This page tracks a search: what strain along [0001] under uniaxial stress brings the band gap of Cs3BrCl2 (P-6m2) to 4.503 eV, to within 0.007 eV? The calculations use PBEsol in Quantum ESPRESSO. The workflow accepts only -0.8, 0, +0.8 and +1.6 % as settings, so the answer has to come from this list.

Our first run uses 0 % and returns 4.484 eV.

The result falls short, and a single run does not tell us which way to move. A run at -0.8 % gives 4.517 eV. The search ends without a match. The neighbouring settings -0.8 % and 0 % bracket 4.503 eV, yet both results miss the tolerance. -0.8 % comes closest at 4.517 eV, and linear interpolation between the two puts the target at about -0.46 %.